**Adjusting pressure to reach a specified minimum direct gap in H5C5N3O (P-1)**

Which pressure gives H5C5N3O (P-1) a minimum direct gap of 3.256 eV, to within 0.030 eV? This is determined by calculations with mBJ in VASP 6.6.1. The structures used here come from an earlier relaxation with r2SCAN+D3(BJ). The available settings are 0, 2, 4, 6 and 8 GPa, and runs at any other setting are not possible.

The search begins at 0 GPa, which gives 3.774 eV. Because the first run sat at the edge of the range and its value was too high, the search can only move in one direction. 2 GPa is next and yields 3.543 eV. From the last two runs, a linear estimate gives roughly 4.5 GPa. The closest setting that can be used is 4 GPa. It yields 3.390 eV. The last two results, joined by a straight line, reach the target at about 5.8 GPa. At 6 GPa, the nearest available setting, the result is 3.268 eV. This is within the tolerance, and the search ends after four runs.